Here I looked for the pressure that gives TiSiSn2O8 (P3m1) a change in volume per atom of -1.1 %, allowing a deviation of 0.1 %. All runs used rigid-ion Morse in LAMMPS 22 Jul 2025. One thing to be aware of is that the setting cannot be varied freely. Runs are possible at 1, 2, 3 and 4 GPa and at no other values.

I started at 4 GPa, which gives -4.0 %. Starting at an extreme setting has a useful consequence here: the value was too low, so every remaining candidate lies on the same side. The next run used 2 GPa and returned -2.1 %.

The last two points, joined by a straight line, hit the target at about 0.9 GPa. The nearest setting to that is 1 GPa, which comes out at -1.1 %. So 1 GPa does it, with -1.1 % against a target of -1.1 %. In total the search needed three runs.